At which shear strain between [001] and [110] does the mean nearest-neighbour distance of Mn3Ge (Cu3Au type) reach 2.566 Å, within 0.003 Å? Calculations with SevenNet-l3i5 in SevenNet answer this. Runs could be performed at 0, +1.5, +3 and +4.5 % and at no other settings.

A first calculation at 0 % gives 2.585 Å. With the first run placed at the extreme end of the range and its result too high, the search could only move in one direction. +3 % was therefore tried next, giving 2.557 Å. The last two runs, joined by a straight line, point to about +2.0 %. The closest available setting, +1.5 %, gives 2.571 Å. Although the results for +1.5 % and +3 % enclose the target of 2.566 Å, neither lies within the tolerance, and no setting between them is available. The nearer one, +1.5 %, gives 2.571 Å. Interpolating linearly suggests a setting of about +2.0 %.